The task is to find, among 13 sheets that contain magnesium, a crystal whose ionisation energy is 6.386 eV within 0.100 eV. We use PBE+D3(BJ) in Quantum ESPRESSO and calculate one candidate after the other. The following table shows the band gap for all candidates, known from earlier calculations.

| candidate | form | band gap (eV) |
|---|---|---|
| MgIn2Se4 | 2 layers | 0.59 |
| MgH2O2 | 3 layers | 3.35 |
| MgI2 | parallel, I over I | 3.54 |
| Mg2Br3Cl | 2 layers | 4.77 |
| MgSn2O3 | single layer | 2.40 |
| Mg2SnBr6 | 2 layers | 2.78 |
| Mg4H2O5 | 2 layers | 2.62 |
| MgZnCl4 | 3 layers | 4.37 |
| MgCdCl4 | 2 layers | 4.20 |
| Mg2BrCl3 | single layer | 5.61 |
| MgPb3I8 | 2 layers | 2.52 |
| MgAl2H8 | single layer | 4.68 |
| Mg2ZnCl6 | 2 layers | 4.74 |

For sheets that contain magnesium, a larger band gap mostly goes with a higher ionisation energy, according to earlier results. This helps us decide which candidate to try.

1. First we calculate Mg2BrCl3 and obtain 7.857 eV.
2. We need a lower result, which points to a smaller band gap. MgCdCl4, with 4.20 eV, gives 7.943 eV.
3. The result for MgCdCl4 moved away from the target, against the rule of thumb. So the band gap is not all that counts. We continue the search. We need a lower result, which points to a smaller band gap. Mg2SnBr6, with 2.78 eV, gives 6.228 eV.
4. That is too low, so the next candidate should have a larger band gap: MgH2O2, with 3.35 eV. It gives 4.465 eV.
5. This goes against the rule of thumb: MgH2O2 takes us further from the target. Clearly the band gap is not the only factor, and the search goes on. We need a higher result, which points to a larger band gap. MgI2, with 3.54 eV, gives 6.317 eV.

We are within the tolerance now, so the search stops here with this crystal after five runs.